**Screening crystals of space group P4/mmm that contain oxygen by longitudinal speed of sound**

To find a crystal with a longitudinal speed of sound of 5.1 km/s, within 0.2 km/s, among 13 crystals of space group P4/mmm that contain oxygen, we calculate the longitudinal speed of sound of the candidates one by one, with PBEsol in VASP. The following table lists the volume per atom for each candidate, taken from earlier calculations.

```
candidate  volume per atom (Å³)
YBi2ClO4                   16.3
NaLaSi2O6                   9.5
KLaZr2O6                   13.9
Sr2TiNbO6                  12.4
BaSrO2                     19.2
ScAlIn2O6                  11.4
CuPbO2                     13.5
KLaTi2O6                   11.8
LiNiO2                      7.7
LiTiO2                      8.5
Rb2NaAuO                   28.0
K2TaNbO6                   12.7
KLaHf2O6                   13.6
```

For crystals of space group P4/mmm that contain oxygen, earlier results suggest that where the volume per atom is larger, the longitudinal speed of sound is mostly lower. That points us toward the next candidate.

Our first choice is LiTiO2. The result is 9.6 km/s. We are above the target, so we move to a larger volume per atom and take BaSrO2 (19.2 Å³). The result is 5.1 km/s. The search is complete after two runs, since this crystal meets the requirement.